Solution: a crystal among crystals of space group Pmm2 that contain gold with a set Young's modulus

The task is to find, among 8 crystals of space group Pmm2 that contain gold, one whose Young's modulus is 43.32 GPa to within 3.00 GPa. Each candidate is calculated separately with PET-MAD-S 1.6 in UPET 0.3.1. Earlier calculations give the mean nearest-neighbour distance of each candidate, as listed in the table below.

```
candidate    mean nearest-neighbour distance (Å)
InAuPdPt                                   2.826
Ag2AuPd                                    2.832
AlAuPt10AsP                                2.528
InAgAu2                                    2.895
GaIn2AuP4                                  2.417
Ag3Au3Sn2                                  2.903
In2Ag3Au3                                  2.868
Cu2AuPdSn4                                 2.677
```

In crystals of space group Pmm2 that contain gold, as earlier results show, the Young's modulus is mostly lower where the mean nearest-neighbour distance is larger. This points to which candidate to take.

We begin with In2Ag3Au3. Its Young's modulus comes out as 46.56 GPa. Too high. A larger mean nearest-neighbour distance should help, so the next candidate is InAgAu2, with a mean nearest-neighbour distance of 2.895 Å. It gives 42.97 GPa. Since this result lies within the tolerance, this crystal is the one sought.